### LiMn2N2F2 (Cm): the biaxial strain in the (001) plane needed for a target mean nearest-neighbour distance

This search finds the biaxial strain in the (001) plane that gives LiMn2N2F2 (Cm) a mean nearest-neighbour distance of 1.880 Å, within 0.001 Å. Each run is a PBE calculation in VASP. The accessible settings are limited to -0.5, 0, +0.5 and +1 %.

Run one, at +0.5 %: 1.885 Å. It is known that stretching a crystal usually moves its atoms apart. The value so far is too high, so the search continues with 0 %, which yields 1.882 Å. By a linear estimate the target lies at about -0.33 %. The run at -0.5 %, the nearest setting, gives 1.880 Å. The value falls within the tolerance, and no further runs are needed.

For reference, the full set of runs follows in chronological order.

```
strain (%)  mean nearest-neighbour distance (Å)
0.5                                       1.885
0                                         1.882
-0.5                                      1.880
```